We seek, among 11 crystals of two elements, a crystal whose elastic constant C11 is 108.86 GPa to within 8.00 GPa. Each candidate is calculated in turn using r2SCAN in the unnamed code.

The table lists the formation energy of every candidate, taken from earlier calculations.

```
candidate	structure	formation energy (eV/atom)
CoCu	CsCl type	0.306
PtAs	NiAs type	-0.268
AuSn	NiAs type	-0.131
InAs	zinc blende	-0.395
CoSi2	fluorite	-0.410
Al2Co	antifluorite	-0.199
PtBi	NiAs type	-0.277
SnO2	fluorite	-1.589
InSb	zinc blende	-0.246
PtSb	NiAs type	-0.427
InAu	NiAs type	-0.279
```

For crystals of two elements, earlier results indicate that the elastic constant C11 is mostly lower where the formation energy is higher. The choice of candidates follows this trend. The first candidate is SnO2. Its elastic constant C11 comes out as 558.24 GPa. This result is too high. A crystal with a higher formation energy is tried next. That is Al2Co, with a formation energy of -0.199 eV/atom. It gives 206.76 GPa. The line through the two most recent results reaches the target near a formation energy of 0.188 eV/atom. We take CoCu (0.306 eV/atom) and obtain 35.25 GPa. A straight line through the last two results puts the target at a formation energy of about 0.089 eV/atom. Of the remaining candidates, AuSn comes nearest (-0.131 eV/atom). It gives 108.30 GPa. Since this agrees with the target 108.86 GPa, the crystal sought has been found.